At which biaxial strain in the (001) plane does the minimum direct gap of Sc2Se3 (Pnma) reach 1.003 eV, within 0.004 eV? Calculations with HSE06 in the unnamed code answer this. We are restricted to runs at 0, +1.5, +3 and +4.5 %.

The first run, at 0 %, gives 0.920 eV. Next comes +1.5 %, which gives 0.927 eV. It is chosen because the first run, made at the extreme setting, gave a value that was too low, so only settings on the opposite side are left to try. Since the last step helped but fell short, the next run goes further, to +4.5 %, and gives 1.002 eV. That result is close enough to 1.003 eV, and the search stops after three runs.